We sought the pressure at which the volume per atom of As (R-3m) reaches 20.88 Å³ within 0.05 Å³, using PBE+D3(BJ) calculations in the unnamed code. Calculations are available only at the following settings: -2, -1, 0, 0.3, 1.5, 3, 5, 7.5 and 10 GPa.

An initial calculation at -2 GPa yields 21.86 Å³. It is known that pressure lowers the volume per atom. As the value so far was too high, the search moved to -1 GPa, where the result was 21.33 Å³. Drawing a straight line through the two most recent runs gives an estimate of about -0.15 GPa. The nearest setting available is 0 GPa, which yields 20.89 Å³. This lies within the tolerance of the target value, and the search therefore stops here.

The table below summarizes all runs described above, in chronological order.

```json
[
  {"pressure (GPa)": -2, "volume per atom (Å³)": 21.86},
  {"pressure (GPa)": -1, "volume per atom (Å³)": 21.33},
  {"pressure (GPa)": 0, "volume per atom (Å³)": 20.89}
]
```